This section looks for a formation energy of -1.2453 eV/atom among 14 crystals of four elements, with a tolerance of 0.1000 eV/atom. Calculations use r2SCAN in the unnamed code and are done one by one. The following table gives the volume per atom of every candidate. The values come from earlier calculations.

| candidate | volume per atom (Å³) |
|---|---|
| Li2Ag2SO (Immm) | 17.144 |
| BaSc2SnO6 (R32) | 13.455 |
| ZrTi2Pb3O9 (Cm) | 13.470 |
| Ga2InSbAs2 (Imm2) | 26.523 |
| MgZn3Cd2Se6 (P31m) | 25.282 |
| NaMgAlS3 (C2/c) | 21.067 |
| ZrVSiN (R3m) | 13.475 |
| HfSiSn2O8 (P2) | 10.845 |
| YScInN3 (I4mm) | 12.977 |
| In2Au2SeS3 (C2) | 25.529 |
| Al2In2CoAu (R-3m) | 19.348 |
| Ta2Si3Ge3C2 (R3m) | 15.944 |
| Nb2PtIrW4 (Pm) | 16.101 |
| TiNb2CN2 (P-6m2) | 10.718 |

For crystals of four elements, a larger volume per atom mostly goes with a higher formation energy. The choice of candidate follows this.

The first candidate is HfSiSn2O8. Its formation energy comes out at -2.4934 eV/atom. This is too low. A crystal with a larger volume per atom is next: Li2Ag2SO, with 17.144 Å³. It gives -0.9295 eV/atom. The linear estimate for the volume per atom is about 15.872 Å³. Ta2Si3Ge3C2 comes closest among the remaining candidates, at 15.944 Å³. Result: 0.3482 eV/atom. The result for Ta2Si3Ge3C2 moved away from the target, against the rule of thumb. The volume per atom is not all that counts. The search continues. To bring the value down, a crystal with a smaller volume per atom is chosen. This is YScInN3 (12.977 Å³), which gives -1.3068 eV/atom. This meets the target of -1.2453 eV/atom. The search ends here.